ZnNi (P4/mmm): choice of biaxial strain in the (001) plane for a target density

This entry looks for the biaxial strain in the (001) plane at which ZnNi (P4/mmm) has a density of 8.885 g/cm³, within 0.005 g/cm³. The runs use PBEsol in VASP. No setting other than 0, +1, +2 and +3 % is open for a run.

The first calculation is done at +3 %. It gives 8.869 g/cm³. So far the result is too low. Since stretching a crystal usually lowers its density, the search moves to +2 %. The value there is 8.894 g/cm³. The search ends without a match. The target of 8.885 g/cm³ falls between the results for the neighbouring settings +2 % and +3 %. Neither result is within the tolerance. The best is +2 %, with 8.894 g/cm³. A straight line between them would reach the target at about +2.4 %.